Our goal is a crystal with a band gap of 0.60 eV, within 0.10 eV, among 8 crystals of space group Cm. With PBE0 in VASP 6.6.1, we calculate one candidate at a time until we find one. Before these calculations, all structures were relaxed with a different method, LDA. To guide the choice, the table below lists the mean atomic mass of each candidate, which is already known.

| candidate | mean atomic mass (u) |
|---|---|
| HfTi2Pb3O9 | 69.3 |
| GePbSe3 | 103.3 |
| ZrTi2Pb3O9 | 63.5 |
| AlIn4As2P3 | 72.9 |
| GaIn2P3 | 65.4 |
| TaVSb2O10 | 45.4 |
| Sc2TiSiO7 | 25.3 |
| VCd2AsO7 | 42.1 |

Since earlier results for crystals of space group Cm show that those with a higher mean atomic mass mostly have a smaller band gap, we let the mean atomic mass guide our choice. We start with Sc2TiSiO7, whose band gap comes out as 6.77 eV. Too high. A crystal with a higher mean atomic mass should bring us closer, so we try AlIn4As2P3 with 72.9 u, which gives 2.08 eV. Since we are above the target, the next candidate should have a higher mean atomic mass. We choose GePbSe3, whose mean atomic mass is 103.3 u, and get 0.61 eV. This matches the target of 0.60 eV, so the search stops after three runs.